### Searching crystals that contain indium for a chosen mean nearest-neighbour distance

In this example, the question is which of 14 crystals that contain indium has a mean nearest-neighbour distance of 1.73 Å, within 0.05 Å. We calculate the mean nearest-neighbour distance for one candidate at a time, using revPBE in SIESTA. Before starting, here is the mean atomic mass of each candidate, which is already known.

| candidate | structure | mean atomic mass (u) |
|---|---|---|
| Al3In | Cu3Au type | 49 |
| TaInO4 | Cmcm | 60 |
| In2SiGeO7 | C2/m | 40 |
| InAu6Sn | P4/mmm | 177 |
| GaInP2N4O2 | P1 | 33 |
| InAu2 | P6_3/mmc | 170 |
| ScInN2 | P4/mmm | 47 |
| YZn2InSi2N6 | P1 | 40 |
| In4CuPd | I422 | 105 |
| InPN2O | Cm | 38 |
| InCd2N | Cmcm | 88 |
| In3Sn | I4/mmm | 116 |
| InP | wurtzite | 73 |
| InAuSn3 | Cc | 134 |

Here a trend helps: among crystals that contain indium, a higher mean atomic mass mostly goes with a larger mean nearest-neighbour distance, according to earlier results. This guides which candidate to try next.

We begin with In3Sn. Its calculated mean nearest-neighbour distance is 3.44 Å. Because the result is too high, we choose GaInP2N4O2, whose mean atomic mass of 33 u is lower. Its result is 1.70 Å. This is the crystal we were looking for, so the search is finished.